## Biaxial strain in the (001) plane and the minimum direct gap of Si3GeO8 (Immm)

The question addressed here is at which biaxial strain in the (001) plane the minimum direct gap of Si3GeO8 (Immm) comes to 4.09 eV within 0.03 eV. Calculations with PBEsol in VASP provide the answer. Runs can be carried out at -1.5, -0.75, 0, +0.75 and +1.5 %, and at no other setting.

The opening run is made at 0 % and gives 3.80 eV.
As the value falls short of the target and the direction of change is not yet known, a further run at +1.5 % is made. It yields 3.49 eV.
By a linear estimate through the last two points, the target lies at about -1.40 %. The next run therefore uses -1.5 % and gives 4.09 eV.
This value lies within the tolerance of the target, so the search stops here.